Our aim was to identify, among 15 crystals of space group C2/m that contain oxygen, a crystal with a shear modulus of 48.13 GPa to within 3.00 GPa. Each candidate's shear modulus was calculated in turn with PBE in VASP. Earlier calculations have already given the formation energy for every candidate, and these values are collected in the following table.

```
candidate,formation energy (eV/atom)
Sr4MgZnB4O12,-2.68
ScAlCu2O4,-2.18
Ga2O3,-1.84
Li3Al2GaO6,-2.47
MnCdO2,-1.15
Sr2ScTaO6,-3.22
LiPbIO,-1.27
Al2O3,-3.01
AlInCu2O4,-1.55
Na2LiRh3O6,-1.17
AlGaCu2O4,-1.69
Zr3GeO8,-2.91
Mg4ZnO5,-2.45
NaZr2BiO6,-2.52
Mg4ZrSiO8,-2.79
```

The selection was guided by the trend seen earlier for crystals of space group C2/m that contain oxygen, in which a higher formation energy mostly comes with a lower shear modulus. Our starting point was NaZr2BiO6, for which the calculation gave 30.65 GPa. That was lower than wanted, so the search continued with Al2O3, which has a lower formation energy at -3.01 eV/atom. Its result was 102.06 GPa. A straight line through the last two results puts the target at a formation energy of about -2.64 eV/atom. Of the remaining candidates, Sr4MgZnB4O12 comes nearest with -2.68 eV/atom, and it gave 46.93 GPa. The target of 48.13 GPa is therefore met by Sr4MgZnB4O12, with a value of 46.93 GPa, and three runs were needed to find it.